**Biaxial strain in the (010) plane required for a target volume per atom in Ga8GeSnO16 (P-1)**

This search looks for the biaxial strain in the (010) plane that gives Ga8GeSnO16 (P-1) a volume per atom of 11.02 Å³, with a tolerance of 0.01 Å³. All runs use r2SCAN in VASP 6.6.1. Runs are available only at -3, -2, -1 and 0 %.

Starting at 0 % gives a value of 11.29 Å³.

So far the value was too high. The next setting, -1 %, lies on the side indicated by the fact that stretching a crystal usually gives it more volume. Its result was 11.20 Å³.

By a straight line through the two latest values, the target lies at about -3.0 %. At -3 %, the nearest setting, the result is 11.02 Å³.

This lies within the tolerance of the target, so the search ends.